Goal: find the biaxial strain in the (100) plane at which the mean nearest-neighbour distance of SrPt2As2 (P4/nmm) reaches 2.6562 Å, within 0.0030 Å. Calculations with PBEsol in VASP are used to answer this. Available settings for the runs: -2.4, -1.6, -0.8 and 0 %, and no others.

A first run is made at -2.4 % and gives 2.6166 Å. With the value too low and the fact that stretching a crystal usually moves its atoms apart, -0.8 % is the next setting to run. It yields 2.6548 Å. This meets the tolerance. Search finished.